# Search over strain along [0001] under uniaxial stress for the volume per atom of Al2GaIn4P7 (R3m)

At which strain along [0001] under uniaxial stress does the volume per atom of Al2GaIn4P7 (R3m) reach 22.78 Å³, within 0.02 Å³? Calculations with PBEsol in VASP 6.6.1 answer this. The data set covers -3, -2, -1 and 0 % and no other settings.

First run: at -1 %, 23.02 Å³. The last value was too high. It is known that stretching a crystal usually gives it more volume. The next run therefore uses -2 %, and the result is 22.90 Å³.

A linear estimate places the target at about -3.0 %. So the next run is at -3 %, which gives 22.78 Å³. Result: -3 %, with 22.78 Å³. This meets the target. The search used three runs.